The target is an elastic constant C13 of 59 GPa, within 3 GPa, among 11 crystals of space group P4/mmm. Calculations with MACE-MPA-0+D3(BJ) in MACE were done for one candidate at a time. Earlier calculations give the formation energy for every candidate, as shown in the following table.

| candidate | formation energy (eV/atom) |
|---|---|
| Ta2AgBiO7 | −2.1175 |
| K2PtI4 | −1.1426 |
| BaSrSeO | −2.2071 |
| BaSr2Hf3O9 | −3.6162 |
| Ba2InSbO6 | −2.3352 |
| BaSrTeO | −1.8318 |
| CuAgCl2 | −0.3906 |
| K2CaH2Br2 | −1.3068 |
| Na2TaNbO6 | −2.7128 |
| K2CdH2Br2 | −0.9588 |
| Yb2SO | −2.6309 |

In earlier results for crystals of space group P4/mmm, the formation energy and the elastic constant C13 mostly move in opposite directions, with a higher formation energy going with a lower elastic constant C13, and this guided the choice.

For the first candidate, K2PtI4, the elastic constant C13 is 6 GPa. The value is below the target, so the next candidate has a lower formation energy. This is Na2TaNbO6 (−2.7128 eV/atom), which gives 76 GPa. A linear estimate based on the last two results suggests a formation energy of about −2.3315 eV/atom. Of the remaining crystals, Ba2InSbO6 (−2.3352 eV/atom) lies nearest to this, and its result is 61 GPa. Since this is within the tolerance, the search ended here with the crystal that was being looked for, having needed three runs.